Finding the pressure at which Si3GeC2 (Cm) reaches a target volume per atom

The task is to bring the volume per atom of Si3GeC2 (Cm) to 12.31 Å³, within 0.08 Å³, by changing the pressure. Each run is a PBEsol calculation in VASP 6.6.1. Only a fixed set of settings can be used. These are 0, 3, 6 and 9 GPa.

We start at 0 GPa. The result is 13.83 Å³. From physics we know that pressure lowers the volume per atom. The current value is too high, so we move to 6 GPa. The result is 12.52 Å³. The last step went the right way, but not far enough. So we go on to 9 GPa. It gives 12.30 Å³. It is within the tolerance. So three runs were enough to reach the target. By interpolation, the setting for exactly 12.31 Å³ is about 8.86 GPa.